### Screening crystals that contain sodium by volume per atom

Goal of this workflow: among 13 crystals that contain sodium, find one whose volume per atom is within 0.60 Å³ of 13.57 Å³. The candidates are calculated one at a time in the unnamed code at the PBE level.

Each candidate's mean atomic mass is available from the outset and is listed below.

```
candidate              mean atomic mass (u)
NaLaSeO (R3m)                         64.22
NaCa2Ta3O10 (P4/mmm)                  50.37
Ba3NaRu2O9 (P6_3/mmc)                 52.07
Na2AgF4 (Cmmm)                        32.83
KNaH2Se2 (Pm)                         37.01
Na3SbSe2S2 (Fmm2)                     51.60
Na2Te (P6_3/mmc)                      57.86
NaAlO2 (P4_12_12)                     20.49
Ba2NaTa3O10 (P4/mmm)                  62.53
Na2O (P6_3/mmc)                       20.66
Na6MgO4 (P6_3mc)                      20.57
NaHg2 (P6/mmm)                       141.39
BaNaAgSnSe4 (C2)                      87.85
```

Among crystals that contain sodium, a higher mean atomic mass has mostly gone with a larger volume per atom in earlier results, and the search uses this to choose candidates. Our first calculation is for Na2AgF4, with a result of 16.13 Å³. The result is above the target. Next is NaAlO2, whose mean atomic mass is lower at 20.49 u, and it comes out at 12.92 Å³. Drawing a straight line through the two latest results, we expect the target near a mean atomic mass of 22.99 u. The closest remaining candidate is Na2O (20.66 u), which gives 13.69 Å³. Since the value is within the tolerance, this is the crystal the search was meant to find.